### GaAs (wurtzite): matching a target volume per atom by adjusting the share of Ga replaced by Al

Using UPET 0.3.1 with PET-OMAD-S, we search for the share of Ga replaced by Al at which GaAs (wurtzite) has a volume per atom of 22.893 Å³, to within 0.006 Å³. Runs can be done at 0, 16.7, 66.7, 83.3 and 100 %, but not at any setting in between or beyond.

Our starting point is 66.7 %, which gives 22.856 Å³. That is too low, and one run does not show which way to go, so a second run is made at 0 %. It gives 22.714 Å³.

A linear estimate from the last two runs points to about 84 %. We use 83.3 %, the nearest setting we can run, and obtain 22.877 Å³. That moved in the right direction without getting there, so we go on to 100 % and get 22.892 Å³. That falls close enough to 22.893 Å³, and the search is done.